Which of the crystals that contain fluorine has the wanted maximum zone-centre phonon frequency without LO shift

We seek, among 16 crystals that contain fluorine, one with a maximum zone-centre phonon frequency without LO shift of 430.17 cm⁻¹ (tolerance 10.00 cm⁻¹). Candidates are calculated one by one with PBE in the unnamed code.

We begin with the mean nearest-neighbour distance of each candidate, known from earlier calculations.

| candidate | mean nearest-neighbour distance (Å) |
|---|---|
| Au4N3F3 (C2) | 2.042 |
| Li2BiAsF12 (P-1) | 1.912 |
| CaMnF4 (I4/mcm) | 2.135 |
| CaF2 (fluorite) | 2.386 |
| KScF4 (I-4m2) | 2.069 |
| Ag2PtF6 (P-3m1) | 2.131 |
| Cs2ZrI2F4 (P4/mmm) | 2.702 |
| KGaF4 (I-4m2) | 1.977 |
| KCdCO3F (P-6m2) | 1.780 |
| CuSnPF (P4/mmm) | 2.262 |
| LiCoF4 (P2_1/c) | 1.927 |
| CsTlClF2 (Imm2) | 2.530 |
| BaCdPF (P4/nmm) | 2.694 |
| Y4P3F3 (P2/m) | 2.355 |
| CoNiF4 (Cmmm) | 2.028 |
| Cs3FeF6 (Fm-3m) | 2.352 |

In earlier results for crystals that contain fluorine, the mean nearest-neighbour distance and maximum zone-centre phonon frequency without LO shift mostly move in opposite directions, a larger mean nearest-neighbour distance going with a lower maximum zone-centre phonon frequency without LO shift. This shapes the choice.

Starting with KScF4, the calculated maximum zone-centre phonon frequency without LO shift is 563.54 cm⁻¹. Too high. We therefore take CuSnPF, whose mean nearest-neighbour distance is larger (2.262 Å), and obtain 365.71 cm⁻¹. The linear estimate for the mean nearest-neighbour distance is about 2.199 Å. The nearest candidate left is CaMnF4 (2.135 Å), giving 423.52 cm⁻¹. This is the crystal we were looking for, so the search ends here.